# Matching a desired mean nearest-neighbour distance within a set of crystals that contain bismuth

Which of 11 crystals that contain bismuth has a mean nearest-neighbour distance of 3.07 Å, within 0.02 Å? To find out, we calculate the mean nearest-neighbour distance of one candidate after another with vdW-DF-cx in VASP.

The mean atomic mass of each candidate is already known and is listed in the following table.

| candidate | structure | mean atomic mass (u) |
|---|---|---|
| ScBi | rock salt | 126.97 |
| Bi2Te2S | R-3m | 141.04 |
| Bi2Te2Se | R-3m | 150.43 |
| Bi2Te2O | R-3m | 137.83 |
| Li2PbBiN | P4mm | 88.81 |
| Pd2BiSb | P-6m2 | 135.90 |
| AlGa3Bi2As2 | Cmm2 | 100.49 |
| BiSbTe2 | P3m1 | 146.48 |
| Pd2BiAs | P-6m2 | 124.19 |
| Li2PbBiSb | P4mm | 110.36 |
| Pd2SnBi | P-6m2 | 135.13 |

The choice of candidates is guided by earlier results for crystals that contain bismuth, in which a higher mean atomic mass mostly came with a larger mean nearest-neighbour distance.

The search begins with Bi2Te2O. Its calculated mean nearest-neighbour distance is 2.81 Å.

That is below the target, so we choose BiSbTe2, whose mean atomic mass of 146.48 u is higher. It gives 3.07 Å.

This crystal is the one sought, and the search ends with two runs in total.